Tuning the bulk modulus of YAg (CsCl type) by share of Ag replaced by In

This entry determines, by PET-OMAD-S calculations in UPET, the share of Ag replaced by In at which YAg (CsCl type) attains a bulk modulus of 60.64 GPa within 0.40 GPa. I can only run calculations at the following settings: 0, 33.3, 66.7 and 100 %.

I start at 33.3 % and obtain 66.19 GPa.

This lies too high, but from one point I cannot tell which way the setting should move. A second run at 0 % gives 67.75 GPa.

The last step went the wrong way, so I turn to 66.7 %, on the other side. It gives 60.66 GPa.

This run settles the question. The setting 66.7 % gives 60.66 GPa.